## Searching crystals that contain aluminium for a target density

Our goal is a density of 3.92 g/cm³, within 0.20 g/cm³, among 10 crystals that contain aluminium. We run PBEsol in VASP on one candidate at a time.

Each candidate comes with a known mean atomic mass, listed below.

\begin{tabular}{lrr}
\hline
candidate & structure & mean atomic mass (u) \\
\hline
Al3NiRhIr & P4mm & 72 \\
VAlN2 & P-4m2 & 26 \\
LiAlTe2 & I-42d & 72 \\
AlMoN2 & Pmma & 38 \\
Al4GaN5 & R-3m & 25 \\
Al7Ga & Cmmm & 32 \\
Na2AlGaO4 & P-3m1 & 26 \\
TaAl2Ir & I-4m2 & 107 \\
Li3AlGa2SO5 & P1 & 25 \\
Mn4Al8Co2CuAu & Fmmm & 51 \\
\hline
\end{tabular}

Within crystals that contain aluminium, earlier results link the two properties. Crystals with a higher mean atomic mass mostly have a higher density, and we pick the next candidate with this in mind.

Our first candidate, TaAl2Ir, gives a density of 11.73 g/cm³. Since the result is too high, the next candidate should have a lower mean atomic mass. We take VAlN2 (26 u) and get 4.06 g/cm³. This is the crystal we were looking for, so the search stops here.